Our task is to find, among 8 crystals of space group P4/nmm that contain arsenic, a crystal with a bulk modulus of 80.05 GPa, within 5.00 GPa. Each candidate gets its own PBE calculation in VASP 6.6.1. Here is the formation energy for each candidate, taken from earlier calculations.

```
candidate  formation energy (eV/atom)
TaAsO5                          -2.00
LiBeAs                          -0.49
SrCoAgAs2                       -0.56
MoSiAs                          -0.26
BaZnAsF                         -1.91
MnWAs                            0.15
WSiAs                           -0.07
NbAsO5                          -1.93
```

If we look at earlier results for crystals of space group P4/nmm that contain arsenic, a higher formation energy mostly comes with a higher bulk modulus. We choose the next candidate with that in mind. Our first calculation, for MnWAs, gives a bulk modulus of 203.69 GPa. The result is above the target, so we go for a lower formation energy. With BaZnAsF, at -1.91 eV/atom, we get 49.04 GPa. The result is below the target, so we go for a higher formation energy. With SrCoAgAs2, at -0.56 eV/atom, we get 79.22 GPa. That matches what we want, so this crystal is our answer.